This part asks at which biaxial strain in the (001) plane the maximum zone-centre phonon frequency without LO shift of GaInSbAs (Pmm2) comes to 221.8 cm⁻¹, with a tolerance of 0.9 cm⁻¹. To answer this, calculations were run with PBE in VASP. Calculations can only be carried out at the following settings: -2.4, -1.2, 0, +1.2 and +2.4 %.

A first run is made at 0 %, and it gives 214.1 cm⁻¹. This is lower than the target. To see which direction helps, a second run is made at -1.2 %, with a result of 217.7 cm⁻¹. Drawing a straight line through the last two results puts the target at about -2.6 %. The closest available setting is -2.4 %, and there the value is 222.1 cm⁻¹. This is within the tolerance of the target, so the search ends here.

The table below lists all the runs described above, in the order in which they were made.

\begin{tabular}{lr}
\hline
strain (\%) & max. phonon at Γ, no LO shift (cm⁻¹) \\
\hline
0 & 214.1 \\
-1.2 & 217.7 \\
-2.4 & 222.1 \\
\hline
\end{tabular}